The task is to find which of 12 films with (11-20) faces has an electron affinity of 3.0 eV, within 0.1 eV. We shall calculate the electron affinity with PBE in SIESTA, taking one candidate after another. These calculations start from crystal structures that had been relaxed with another method, namely PBEsol. The table below lists the band gap of each candidate, taken from earlier calculations.

\begin{tabular}{lrrr}
\hline
candidate & crystal structure & film & band gap (eV) \\
\hline
AlCuTe2(11-20) & P3m1 & 8.5 Å & 1.0 \\
Zn3CdHgS5(11-20) & R3m & 5.9 Å & 2.3 \\
Ga2SbAs(11-20) & R3m & 4.2 Å & 1.3 \\
AlN(11-20) & wurtzite & 6.2 Å & 2.9 \\
InAlN2(11-20) & P3m1 & 6.6 Å & 1.3 \\
InN(11-20) & wurtzite & 5.3 Å & 0.5 \\
LaYO3(11-20) & P-3m1 & 7.6 Å & 3.2 \\
Zn2HgTe2Se(11-20) & P3m1 & 4.3 Å & 2.3 \\
GeSn(11-20) & P3m1 & 8.6 Å, H-capped & 0.7 \\
GaInAs2(11-20) & P3m1 & 6.2 Å & 0.9 \\
ScAlInN3(11-20) & P3m1 & 9.4 Å & 0.4 \\
Lu2Tl5Bi3Te10(11-20) & – & 11 Å, Lu at the surface & 0.4 \\
\hline
\end{tabular}

Earlier results for films with (11-20) faces show that those with a larger band gap mostly have a smaller electron affinity. We use this to guide our choice.

We begin with GeSn(11-20), which gives an electron affinity of 3.7 eV. The result is above the target, so the next candidate should have a larger band gap. We choose Ga2SbAs(11-20), with 1.3 eV, and get 3.5 eV. Using a linear estimate from the last two results, the target should lie at a band gap of about 2.8 eV. The nearest candidate left is AlN(11-20), at 2.9 eV, which gives 2.9 eV. That falls within the tolerance, so the search among the crystals is complete.